### Selection by volume per atom among crystals with the Heusler structure

Target for this search: a volume per atom of 15.41 Å³, within 0.30 Å³, among 14 crystals with the Heusler structure. The candidates are calculated one by one with LDA in CP2K 2026.2. For all candidates, the mean atomic mass is available in advance. The values are as follows.

```
candidate  mean atomic mass (u)
ScNi2Sb                    71.0
MgNi2Sb                    65.9
Ni2AgSn                    86.0
ZnCo2Ge                    64.0
MnNi2Si                    50.1
YInCu2                     82.7
ZnNi2Cu                    61.6
ZrAlCu2                    61.3
Ti2AlMo                    54.7
NiAg2Sn                    98.3
VFe2Si                     47.7
AlFe2Si                    41.7
LaTlHg2                   186.1
TiZnNi2                    57.7
```

Previous results for crystals with the Heusler structure point to a common tendency, namely that a higher mean atomic mass mostly accompanies a larger volume per atom. This informs the choice.

Starting with ZnNi2Cu, the result was 10.81 Å³. The value lies below the target. The next calculation was for NiAg2Sn, which has a higher mean atomic mass (98.3 u), and the result was 15.90 Å³. A linear estimate from the last two results placed the target at a mean atomic mass of about 94.8 u. The nearest candidate left was Ni2AgSn (86.0 u), which gave 13.75 Å³. After three runs, no crystal meeting the condition has been found. The results and the search rule together place the mean atomic mass of the wanted crystal between 86.0 u and 98.3 u, a range that no remaining candidate occupies. Nearest to the target of 15.41 Å³ was NiAg2Sn, with 15.90 Å³.